For SiGeSn (Ima2), the share of Sn replaced by Pb was sought at which the density of states near the Fermi level equalled 0.27 states/eV per atom to within 0.01 states/eV per atom. The density of states near the Fermi level was calculated with PBEsol using GPAW. Runs were possible only at the following settings: 0, 25, 50, 75 and 100 %.

At 100 %, the initial calculation yielded 0.30 states/eV per atom. Because the opening run sat at an extreme of the range and its result exceeded the target, the search continued from the one side left open. Setting 50 % was tried next and yielded 0.23 states/eV per atom. A linear estimate put the target at approximately 79 %. The closest setting that could be used was 75 %, where the result was 0.27 states/eV per atom. This value satisfied the tolerance set for the target, and the search finished after three runs in total.

Every run mentioned above appears in the following table, arranged in the order of execution.

| share replaced (%) | DOS within 0.4 eV of the Fermi level (states/eV per atom) |
|---|---|
| 100 | 0.30 |
| 50 | 0.23 |
| 75 | 0.27 |